Among 11 crystals that contain yttrium, I look for one with an effective electron mass of 0.271 mₑ, allowing 0.020 mₑ either way. Each candidate is calculated separately with PBE in VASP 6.6.1. For the structures themselves I relied on a prior relaxation with PBEsol.

I start from the band gap of each candidate, known from earlier calculations:

```
candidate  structure  band gap (eV)
Y2ScInN4          Cm            1.0
Y3AlO6            R3            4.7
YSc2GaN4       I-4m2            0.6
YAl3O6            R3            5.1
YScAl4N6          Cm            2.6
YSc2InN4       I-4m2            0.7
YSc2AlN4       I-4m2            0.4
LaYAl2O6       I-42m            3.7
YSc2Al2N5       R-3m            0.4
YSc3Al2N6       C2/m            0.5
LaYTa2O8          C2            4.0
```

Within crystals that contain yttrium, the earlier data show that a larger band gap usually means a larger effective electron mass. This guides which crystal I look at next.

1. First I calculate YSc2InN4, which gives 0.293 mₑ.
2. The result lies above the target. Next I take YSc3Al2N6, with a smaller band gap of 0.5 eV, and obtain 0.237 mₑ.
3. Since the value is too low, I choose a crystal with a larger band gap, namely YSc2GaN4 at 0.6 eV. Its result is 0.265 mₑ.

This is the crystal I was looking for, so the search ends here.